Pt7Si4 (Imm2): lattice parameter b against pressure

Which pressure gives Pt7Si4 (Imm2) a lattice parameter b of 12.32 Å, to within 0.01 Å? Calculations with optB88-vdW in SIESTA are used to find out. Consider only 0, 2, 4 and 8 GPa, since runs at any other setting are not possible here.

Start with 0 GPa. The result is 12.38 Å. The current result is too high. It is known that pressure usually shortens the lattice parameters. The search therefore moves to 4 GPa, which gives 12.25 Å. The line through the two most recent results meets the target at roughly 1.8 GPa. Rounded to an available setting, this is 2 GPa, giving 12.32 Å. Since this agrees with the target 12.32 Å within the tolerance, the search stops here.

All runs are tabulated below in the order performed.

```
pressure (GPa)  b (Å)
0               12.38
4               12.25
2               12.32
```